Searching crystals that contain zinc for a given maximum zone-centre phonon frequency without LO shift

Task: search 9 crystals that contain zinc for a maximum zone-centre phonon frequency without LO shift of 281 cm⁻¹ within 4 cm⁻¹, running CHGNet 0.3.0+D3(BJ) in the chgnet package for one candidate at a time.

The mean atomic mass of each candidate is already known:

```
candidate   structure  mean atomic mass (u)
ZnCdSe2          P3m1                  83.9
MgZnSeS          P3m1                  50.2
ZnCu2GeSe4      I-42m                  72.6
CdZnS2           P3m1                  60.5
Zn2SeS           P3m1                  60.4
ZnCdSeS          P3m1                  72.2
ZnHgSeS          P3m1                  94.3
Zn2SeS          P-4m2                  60.4
ZnS          wurtzite                  48.7
```

Earlier results for crystals that contain zinc show that a higher mean atomic mass mostly goes with a lower maximum zone-centre phonon frequency without LO shift. This guides the choice.

Calculating ZnHgSeS first yields a maximum zone-centre phonon frequency without LO shift of 269 cm⁻¹. This is too low, so a crystal with a lower mean atomic mass comes next: ZnCdSe2, with a mean atomic mass of 83.9 u. It gives 191 cm⁻¹. The result for ZnCdSe2 moved away from the target, against the rule of thumb, so mean atomic mass is not all that counts. The search goes on. To bring the value up, we choose a lower mean atomic mass. ZnS has 48.7 u and gives 278 cm⁻¹. This crystal meets the tolerance and ends the search.